The search covers 13 films with (010) faces. Target: an ionisation energy of 5.0 eV, tolerance 0.1 eV. Each candidate is calculated separately with LDA in SIESTA 5.4.2. Before these calculations, all structures had been relaxed with PBEsol.

Known band gaps of the candidates, from earlier calculations, are as follows.

```
candidate,crystal structure,film,band gap (eV)
AlGa4As4P(010),Cm,7.9 Å,1.032
YScN2(010),C2/m,6.6 Å,0.831
Y2Hf2O7(010),C2/m,14.1 Å,3.587
ZnCdSe2(010),Cm,6.2 Å,2.051
HfTiO4(010),Pc,9.9 Å,2.975
Rb2CaHfSe4(010),C2/m,8.1 Å,2.102
Mg2SeS(010),Pmmn,16.0 Å,1.786
Pb5SeS4(010),Immm,5.9 Å,1.373
Zn2SeS(010),Cm,3.9 Å,3.413
Ca2Si2As3Br3(010),Cm,8.2 Å,1.116
Ge3TeSeS(010),Cm,7.9 Å,0.761
CaF2(010),Pnma,5.3 Å,7.080
SiSn(010),Amm2,"8.4 Å, H-capped",1.136
```

Guide for films with (010) faces: a larger band gap mostly means a higher ionisation energy, according to earlier results.

1. Starting with AlGa4As4P(010), the calculated ionisation energy is 5.3 eV.
2. To bring the value down, a crystal with a smaller band gap is taken: Ge3TeSeS(010), at 0.761 eV. Its result is 5.0 eV.

This is the crystal sought, and the search ends.